The task is to find the pressure at which GaAlN2 (Pmn2_1) has a band gap of 4.365 eV, within 0.010 eV. Calculations with HSE06@PBE, run in GPAW, provide the answer. Before these calculations, the crystal structures were relaxed with PBEsol. The available runs cover 0, 2, 4 and 6 GPa and nothing in between.

Starting from 0 GPa, the calculation gives 4.282 eV. The search began at one boundary of the settings, where the value proved too low. Moving to the only side left, it tries 4 GPa and finds 4.452 eV.

The last two results, joined by a straight line, suggest about 2.0 GPa. At 2 GPa, the nearest setting on offer, the value is 4.369 eV. This lies close enough to the target to end the search.